Tuning the Fermi velocity of TiMoN2 (P-3m1) by biaxial strain in the (0001) plane

The aim was to find the biaxial strain in the (0001) plane at which TiMoN2 (P-3m1) has a Fermi velocity of 3.48 ×10⁵ m/s, to within 0.01 ×10⁵ m/s, using LDA calculations in SIESTA. Calculations are available only at 0, +0.5, +1 and +1.5 %, so the answer is limited to these settings.

The search began at 0 %, where the value is 3.54 ×10⁵ m/s. With the first run at an extreme setting giving too high a value, there was only one way to go, and +0.5 % was run next, giving 3.48 ×10⁵ m/s. The result falls within the tolerance, so no further runs are needed. In total the search took two runs.